Among 13 crystals that contain magnesium, one is to be found whose Debye temperature equals 206.8 K within a tolerance of 6.0 K. The candidates are calculated one after another, with PBEsol in the unnamed code. The volume per atom of each candidate is known from earlier calculations and is listed in the table below.

| candidate | structure | volume per atom (Å³) |
|---|---|---|
| MgBePb2As4 | I-4 | 25.8 |
| CaMg2ZnCd2Se6 | Cm | 27.4 |
| CaMgAlAgS4 | I-4 | 23.3 |
| MgIn | R-3m | 23.0 |
| MgGeAsP | I2_12_12_1 | 23.2 |
| Mg3Hg3Te4Se2 | P3m1 | 31.5 |
| Mg2ZnCdTe4 | Pm | 32.1 |
| Mg2InCuS4 | I-42m | 21.6 |
| MgCu2GeTe4 | I-42m | 27.8 |
| Mg3ZnSe4 | P-43m | 25.2 |
| MgAl | R-3m | 19.1 |
| MgZnSe2 | Pmc2_1 | 24.2 |
| MgHg4Se5 | I-4m2 | 28.3 |

The selection is guided by earlier results for crystals that contain magnesium, in which a larger volume per atom mostly accompanies a lower Debye temperature.

1. For CaMgAlAgS4, taken first, the Debye temperature comes out as 238.1 K.
2. As the result is too high, Mg3ZnSe4 is taken next, its volume per atom of 25.2 Å³ being larger. The calculation gives 244.9 K.
3. The outcome for Mg3ZnSe4 moves away from the target, so the volume per atom is seen to be an imperfect guide. The search is continued with the remaining candidates. A value above the target calls for a crystal with a larger volume per atom. The choice falls on MgCu2GeTe4 (27.8 Å³), which yields 208.1 K.

The search is concluded here, as this crystal gives the required value.